This section describes a search for the pressure that brings the density of Ba2HgB2O6 (R-3m) to 6.19 g/cm³, within 0.04 g/cm³. All runs use SevenNet-l3i5+D3(BJ) in SevenNet 0.13.0. Runs can be carried out at 0, 4, 8 and 12 GPa only.

The first run, at 8 GPa, gives 6.76 g/cm³. With the value too high, the relation that pressure raises the density determines the side on which to continue. The run at 4 GPa returns 6.50 g/cm³. The straight line through the two latest results crosses the target at about -0.8 GPa. Accordingly, the next run is made at 0 GPa, the closest available setting. It gives 6.21 g/cm³. This result is within the tolerance, and the search ends after three runs.